**The share of Cd replaced by Hg at which ZnCd4Te5 (Cm) attains a given density**

Calculations with PET-OMAD-S in UPET 0.3.1 serve to find the share of Cd replaced by Hg at which the density of ZnCd4Te5 (Cm) equals 5.999 g/cm³ within 0.090 g/cm³. Calculations are available only at 0, 25, 62.5, 87.5 and 100 %.

A first calculation at 62.5 % gives 6.897 g/cm³.

The value exceeds the target, and the way to go is not yet known. A run at 25 % gives 6.253 g/cm³.

Drawn through the last two runs, a straight line meets the target at about 10 %. The next run is at 0 %, the nearest setting, and gives 5.821 g/cm³.

The search ends without a match. The settings 0 % and 25 % are neighbours whose results bracket the target of 5.999 g/cm³, though both miss the tolerance. The closest result is that of 0 %, at 5.821 g/cm³, and a linear estimate puts the target at about 10 %.